We want to find the pressure that brings the lattice parameter b of TiSiP2I2 (Pm) to 3.52 Å, within 0.01 Å. The lattice parameter b is calculated with rev-vdW-DF2, using VASP. The available settings are limited to 0, 0.5, 1 and 2 GPa, and no runs are possible between or beyond them.

We start at 0 GPa, which gives 3.56 Å. With the result too high, the choice of the next setting follows from the fact that pressure usually shortens the lattice parameters. Running 0.5 GPa gives 3.55 Å.

A straight line through the last two runs reaches the target at about 2.00 GPa. The nearest available setting is 2 GPa, which gives 3.52 Å. With 3.52 Å at 2 GPa, the target of 3.52 Å is met after three runs.